Finding the share of Mg replaced by Cd that gives MgO (rock salt) a chosen mean nearest-neighbour distance

We want to know at which share of Mg replaced by Cd the mean nearest-neighbour distance of MgO (rock salt) reaches 2.29 Å, within 0.01 Å. We answer this with PBEsol calculations in VASP. Runs are available at 0, 25, 50, 75 and 100 % and at no other settings.

A first calculation at 0 % returns 2.10 Å.

With the starting setting at the edge of what is available and its result below the target, the search can only proceed in one direction. It moves to 25 %, where the calculation returns 2.20 Å.

From the last two results, a linear estimate places the target at roughly 47 %. The run at 50 %, the nearest available setting, yields 2.26 Å.

The last step did not go far enough, although its direction was right. A run further along, at 75 %, yields 2.31 Å.

We therefore have to stop without a setting that meets the target. The results for 50 % and 75 % bracket the target of 2.29 Å, but both miss the tolerance. 75 % comes closest, giving 2.31 Å. A straight line between the two results crosses the target at about 65 %.